Among 13 crystals of three elements, a crystal with a mean nearest-neighbour distance of 2.7642 Å, within 0.0100 Å, was sought. Candidates were calculated one after another using EAM in LAMMPS 22 Jul 2025. Values of mean atomic mass, available in advance for all candidates, are listed here.

| candidate | structure | mean atomic mass (u) |
|---|---|---|
| TiTaCo2 | P4/mmm | 87 |
| Co2Ni3Cu3 | P-4m2 | 61 |
| TiAgPd2 | Pmmn | 92 |
| TiCu4W | F-43m | 81 |
| AgAuPt | C2/c | 167 |
| Co2NiPt5 | I4/mmm | 144 |
| Fe3CoPt8 | P2/m | 149 |
| Co2NiPt | Cmmm | 93 |
| NiAgPt2 | R-3m | 139 |
| TaW2Mo | Pmmm | 161 |
| FeCo3Ni4 | P2/m | 58 |
| Co2NiAg | I4/mmm | 71 |
| Fe3Ni8Pt | C2/m | 69 |

Among crystals of three elements, a higher mean atomic mass had mostly gone with a larger mean nearest-neighbour distance in earlier results, and the choice was guided by this.

1. Starting with Fe3CoPt8, the result was 2.6357 Å.
2. The result was below the target, so the next candidate had a higher mean atomic mass. This was AgAuPt (167 u), which gave 2.7805 Å.
3. The last two results, joined by a straight line, suggested a mean atomic mass of about 165 u. The next run was therefore for TaW2Mo, at 161 u, and gave 2.7651 Å.

The tolerance was met with this crystal, and the search ended.